At which strain along [11-20] under uniaxial stress does the volume per atom of MgZnSe2 (R3m) equal 24.262 Å³, within 0.006 Å³? The question is answered by PET-OMat-S+D3(BJ) calculations in UPET. Runs are restricted to the settings 0, +0.5, +1 and +1.5 %.

The initial run is made at +0.5 % and gives 24.304 Å³.

At this stage the result was too high. It is known that stretching a crystal usually gives it more volume. Accordingly, the search moved to 0 %, where the calculated value was 24.260 Å³.

This result lies within the tolerance, and the search ended.

Interpolation between the runs places exactly 24.262 Å³ at about +0.023 %.